# Volume per atom of Al4Co2NiIr (Pmmm) as a function of biaxial strain in the (001) plane

Search over biaxial strain in the (001) plane for Al4Co2NiIr (Pmmm). Target volume per atom: 11.87 Å³ ± 0.01 Å³. Method PBEsol, program VASP 6.6.1. Runs are possible only at -2.25, -1.5, -0.75 and 0 %.

At 0 % the result is 11.98 Å³. Current result: too high. Because stretching a crystal usually gives it more volume, -0.75 % is the setting to try next. The run gives 11.91 Å³. Straight-line estimate: -1.18 %. Next run at -1.5 %, the nearest available, returns 11.87 Å³. That meets the target of 11.87 Å³ within tolerance. Search closed after three runs.